Calculations with r2SCAN in the unnamed plane-wave code were used to establish the biaxial strain in the plane normal to [001] at which Pt (fcc) attained a pressure of 0.8 GPa, with a tolerance of 0.3 GPa. The grid of settings comprised -3, -2.5, -2, -1.5, -1 and -0.5 % only.

The initial setting was -3 %, giving 6.1 GPa. Because stretching a crystal lowers the pressure in it, and the result up to that point was too high, -1.5 % was chosen next. It gave 2.7 GPa.

From the last two points, a linear estimate put the target at roughly -0.66 %. The closest setting, -0.5 %, was used next and gave 0.8 GPa. This lay close enough to the target of 0.8 GPa, and the search stopped after three runs.

In the order of execution, the runs described in this section were as follows.

| strain (%) | pressure (GPa) |
|---|---|
| -3 | 6.1 |
| -1.5 | 2.7 |
| -0.5 | 0.8 |